## Screening films with (110) faces by ionisation energy

Here the question is which of 12 films with (110) faces reaches an ionisation energy of 5.76 eV, within 0.10 eV. We answer it by calculating one candidate after another with PW91 in GPAW. The crystal structures rest on a relaxation with PBE, carried out before the present calculations.

For each candidate, earlier calculations already provide the band gap. The following table summarises these values.

```
candidate    crystal structure                   film  band gap (eV)
GaN(110)           zinc blende                  8.0 Å          1.460
AgGaS2(110)              I-42d                 10.2 Å          1.555
SiO2(110)               rutile                 12.0 Å          3.951
Li2O(110)         antifluorite                  4.9 Å          2.982
CdS(110)           zinc blende                 16.8 Å          1.359
InP(110)                     –  8 Å, P at the surface          1.192
PbTe(110)            rock salt                 18.6 Å          0.788
AlAs(110)          zinc blende                  8.1 Å          1.181
LiBO2(110)               I-42d                  8.9 Å          5.445
ScPO4(110)            I4_1/amd                  9.4 Å          4.083
ZnO(110)           zinc blende                 11.5 Å          1.097
InSb(110)          zinc blende                  9.4 Å          0.760
```

For films with (110) faces, earlier results link a larger band gap to a higher ionisation energy in most cases, and the search relies on this link.

We begin with AlAs(110) and obtain 5.41 eV.

To raise the result, the next candidate is GaN(110), whose band gap of 1.460 eV is larger. It gives 5.81 eV.

The search therefore ends with this crystal, after two runs.